Finding a target band gap among crystals that contain lead

The target is a band gap of 5.1 eV, with a tolerance of 0.1 eV. The candidates are 10 crystals that contain lead. The band gap comes from HSE06@PBE calculations in GPAW, one crystal at a time. PBEsol was used for the preceding structure relaxation.

For all candidates, the mean atomic mass is known in advance. It is listed here.

```
candidate	structure	mean atomic mass (u)
Cs2PbSe3	C2/m	118.3
Cs4HfPbCl12	R-3m	74.6
Ba2PbAs2O8	P1	58.4
Zr3PbO4F6	Fm-3m	47.1
GePbB2O6	R-3	39.7
Ga2PbO4	Cc	58.7
ZrAl2PbO6	R32	44.8
CdPbS2	Pmmn	95.9
Zr2CdPbS6	Pmm2	69.4
RbPbIBrCl	Pmmm	107.0
```

Among crystals that contain lead, those with a higher mean atomic mass mostly have a smaller band gap. The search uses this as a guide. The first candidate is Cs4HfPbCl12. Its band gap comes out at 2.9 eV. Below the target. The search turns to GePbB2O6, whose mean atomic mass is 39.7 u, a lower value. Its result is 5.1 eV. This crystal is the match. The search took two runs.